Here the task is to find which biaxial strain in the (0001) plane gives ScAlO3 (R3c) an effective hole mass of 0.973 mₑ, within 0.006 mₑ, and PBE calculations in VASP do the work. Keep in mind, though, that runs are possible at 0, +1, +2 and +3 % and nowhere in between.

First we try 0 %. That gives 1.095 mₑ. The first run lay at the limit of the available settings, and its value is too high. Of the settings left, +1 % is taken next. The result is 1.047 mₑ. The linear estimate from the last two runs is about +2.5 %. We take +3 %, as close as we can get, which gives 0.975 mₑ. That is within the tolerance of the target, so the search stops here.